At which biaxial strain in the (001) plane does the in-plane stress of ScAs (rock salt) reach −2.084 GPa, within 0.400 GPa? PBE calculations in GPAW 26.7.0 answer this. Only -2, -1, +1 and +2 % are available as settings for the runs.

Starting point: +2 %, giving 3.791 GPa.

The current result is too high. Because more stretching needs more tensile stress, the step goes to −1 %. It gives −2.281 GPa.

That meets the target −2.084 GPa within the tolerance. Search complete after two runs.

For exactly −2.084 GPa, interpolation between the runs suggests about −0.90 %.